The target was a density of 6.288 g/cm³, within 0.004 g/cm³, for ZrVC2 (C2/m), to be reached by choosing the strain along [100] under uniaxial stress. The calculations were done with PET-OMat-S in UPET. Only -1.6, -0.8, 0, +0.8 and +1.6 % were available as settings for the runs.

The search began at 0 %, which gave 6.266 g/cm³. At this point the result was too low. It is known that stretching a crystal usually lowers its density, so the search moved to −1.6 %. This gave 6.308 g/cm³.

The straight line through the two latest points met the target at about −0.84 %. At −0.8 %, the nearest available setting, the result was 6.287 g/cm³. This met the target within the tolerance. In all, three runs were made.